Which of the crystals of 5 elements has the wanted formation energy

The formation energy is to be -0.85 eV/atom, within 0.02 eV/atom, for one of 9 crystals of 5 elements. Candidates are calculated singly with PBE+D3(BJ), using VASP 6.6.1. Earlier calculations give the volume per atom of each candidate, listed below.

| candidate | volume per atom (Å³) |
|---|---|
| AlGa3Ag4Se4O4 (R3m) | 16.9 |
| HfTiMo2Te4S4 (P3m1) | 21.8 |
| W2Mo2TeSe6S (P3m1) | 20.0 |
| Nb3MoTe3Se2S3 (Pm) | 21.3 |
| W2Mo2Te5SeS2 (Pm) | 22.1 |
| MgCdGeSnO6 (R3) | 11.2 |
| PtSnTe2SeS (P3m1) | 23.7 |
| Bi3Sb4AsTe6Se6 (Pm) | 29.0 |
| Bi2Sb2Te4SeS (Cm) | 30.1 |

Among crystals of 5 elements, a larger volume per atom has mostly gone with a higher formation energy in earlier results, and we use this to choose.

1. We begin with W2Mo2Te5SeS2, which gives -0.39 eV/atom.
2. Too high. We therefore take AlGa3Ag4Se4O4, whose volume per atom is smaller (16.9 Å³), and obtain -0.62 eV/atom.
3. A linear estimate from the last two results gives a volume per atom of roughly 11.7 Å³. The closest remaining candidate is MgCdGeSnO6, at 11.2 Å³, which gives -1.82 eV/atom.

Conclusion: the search, which took three runs, did not turn up a suitable crystal. By the guiding rule and the values obtained, the volume per atom ought to lie between 11.2 Å³ and 16.9 Å³. No untried candidate is in that range. The result nearest to it came from AlGa3Ag4Se4O4, at -0.62 eV/atom.